I search for the strain along [001] under uniaxial stress at which the volume per atom of ThGa (Pnma) comes to 25.57 Å³, accepting a deviation of 0.02 Å³. Each run is an r2SCAN calculation in the unnamed code. The settings available to me are -1.5, -0.75, 0, +0.75 and +1.5 %, and nothing in between.

My first calculation is at 0 %, and the result is 25.72 Å³. So far the value is too high. From physics, stretching a crystal usually gives it more volume. I therefore continue with −0.75 %, and the result is 25.64 Å³.

I draw a straight line through the last two results. It meets the target near −1.41 %, so I run at −1.5 %, the closest setting, and get 25.56 Å³. That is close enough to the target of 25.57 Å³, and I stop.